# Finding the biaxial strain in the (001) plane that gives TiTaRu2 (P4/mmm) a wanted in-plane stress

The task: find the biaxial strain in the (001) plane at which TiTaRu2 (P4/mmm) has an in-plane stress of 0.85 GPa, to within 0.20 GPa. Each run is a PBEsol calculation in VASP. Keep in mind that runs can be done at -1, -0.5, +0.5 and +1 % and nowhere in between.

The search begins at +1 %, which gives 1.49 GPa.

The value is too high. Since more stretching needs more tensile stress, the next setting to try is −0.5 %, which gives −1.61 GPa.

Draw a straight line through the last two results: it hits the target near +0.69 %. The nearest setting we can use is +0.5 %, and it gives 0.98 GPa.

This is within the tolerance, so the search stops here.